### A search among crystals of space group R-3m for a given elastic constant C33

It is asked which of 13 crystals of space group R-3m has an elastic constant C33 of 110 GPa, within 10 GPa. The elastic constant C33 is calculated with PET-OMat-S in UPET for one candidate at a time. Values of the mean nearest-neighbour distance are available from earlier calculations for all candidates and are summarised in the following table.

| candidate | mean nearest-neighbour distance (Å) |
|---|---|
| CaZnTe2 | 3.00 |
| GdYAs2 | 2.93 |
| HfAu3 | 2.86 |
| Nb5C2N3 | 2.21 |
| Zr2Rh3Mo | 2.70 |
| LiY3Mg2Pd2 | 2.88 |
| Be2AlGaIr4 | 2.51 |
| Zr5Si2C3 | 2.41 |
| HgSnSe2 | 2.96 |
| HfCr4C5 | 2.07 |
| HgAsSe2 | 2.83 |
| Li4InAgGe2 | 2.70 |
| Ge2Pb3Te5 | 3.13 |

Earlier results for crystals of space group R-3m show that those with a larger mean nearest-neighbour distance mostly have a lower elastic constant C33. This is used to guide the choice of candidates.

As the first candidate, HfAu3 is taken. Its elastic constant C33 comes out as 225 GPa. The value is too high. The next candidate is therefore Ge2Pb3Te5, whose mean nearest-neighbour distance is larger, at 3.13 Å, and for which 64 GPa is obtained. A linear estimate from the last two results puts the target at a mean nearest-neighbour distance of about 3.05 Å. The closest remaining candidate is CaZnTe2 (3.00 Å), for which 75 GPa is obtained. This result is too low, so a crystal with a smaller mean nearest-neighbour distance is taken next: GdYAs2, with a mean nearest-neighbour distance of 2.93 Å. It gives 113 GPa. The result lies within the tolerance of the target, so this is the crystal that was looked for, and the search is concluded after four runs.